The 9 crystals of space group P6_3mc considered here are calculated one at a time with vdW-DF-cx in SIESTA, until one gives a volume per atom of 20.5 Å³ within 0.5 Å³.

The mean atomic mass of each candidate is already known and is listed below.

| candidate | mean atomic mass (u) |
|---|---|
| TiSeS | 53.0 |
| GaInBiI | 130.1 |
| WTeSe | 130.1 |
| ZrTeSe | 99.3 |
| GaInBiCl | 107.2 |
| ZnS | 48.7 |
| MgS | 28.2 |
| SnSeS | 76.6 |
| TaAgS2 | 88.2 |

In earlier results for crystals of space group P6_3mc, those with a higher mean atomic mass have mostly shown a larger volume per atom. The search makes use of this.

Starting with GaInBiCl, one obtains 32.4 Å³.

With the result above the target, ZnS follows, having a mean atomic mass of 48.7 u, which is lower. Its result is 19.4 Å³.

A linear estimate from the last two results places the target near a mean atomic mass of 53.7 u. The closest remaining candidate is TiSeS, at 53.0 u, which yields 20.5 Å³.

With the target of 20.5 Å³ met within the tolerance, the search ends here, after three runs, with this crystal.